### Adjusting pressure to obtain a given minimum direct gap for Zn3SO2 (Imm2)

At which pressure does the minimum direct gap of Zn3SO2 (Imm2) reach 1.978 eV, within 0.020 eV? Calculations with HSE06@PBE in GPAW are used to answer this. Geometries were taken from an earlier relaxation with PBE. Calculations are available at 0, 3, 6 and 12 GPa and at no other settings.

The search opens with a run at 0 GPa, which gives 1.630 eV. Too low a value from the first run, made at the end of the available range, leaves only one direction open. The next run therefore uses 3 GPa and gives 1.713 eV. Fitting a straight line to the last two runs gives an estimate of about 12.6 GPa for the target. With 12 GPa as the nearest available setting, the result is 1.969 eV. That is close enough to the target of 1.978 eV, so no further run is needed.